The aim was to find the thickness of a hydrogen-capped film with (110) faces at which SiSn (zinc blende) has a band gap of 1.749 eV, to within 0.050 eV, using HSE06@PBE calculations in GPAW. The crystal structures had been relaxed beforehand with PBE. Calculations are available only at 4.3, 6.4, 8.6 and 10.7 Å, so the answer is limited to these settings.

A first calculation at 10.7 Å yields 1.555 eV. With the first run at an extreme setting giving too low a value, there was only one way to go, and 6.4 Å was run next, giving 2.030 eV.

With the target between the values at 6.4 Å and 10.7 Å, we tried 8.6 Å, between the two, which yields 1.758 eV. With this the target of 1.749 eV is met within the tolerance, and the search is complete.